**Searching crystals that contain caesium for a target longitudinal speed of sound**

We search 9 crystals that contain caesium for one with a longitudinal speed of sound of 3.746 km/s, within 0.060 km/s. Each candidate is calculated in turn with AM05 in SIESTA. Below, each candidate is shown with its mean atomic mass, which is known beforehand.

| candidate | mean atomic mass (u) |
|---|---|
| CsI (CsCl type) | 129.91 |
| CsLiWO4 (F-43m) | 55.38 |
| CsLiCrO4 (F-43m) | 36.55 |
| Cs2PtF6 (Fm-3m) | 63.88 |
| CsCl (CsCl type) | 84.18 |
| CsBr (CsCl type) | 106.41 |
| CsLiMoO4 (F-43m) | 42.83 |
| Cs4IBr3 (Im-3m) | 112.28 |
| Cs4I3Br (Im-3m) | 124.03 |

For crystals that contain caesium, earlier results suggest that as the mean atomic mass rises, the longitudinal speed of sound tends to fall. That helps in choosing which candidate to try.

The first candidate is Cs4I3Br, and its longitudinal speed of sound comes out as 2.212 km/s.

Since the value is too low, we move to CsLiMoO4, which has a lower mean atomic mass (42.83 u). The result is 3.796 km/s.

This crystal meets the target of 3.746 km/s, so the search stops after two runs.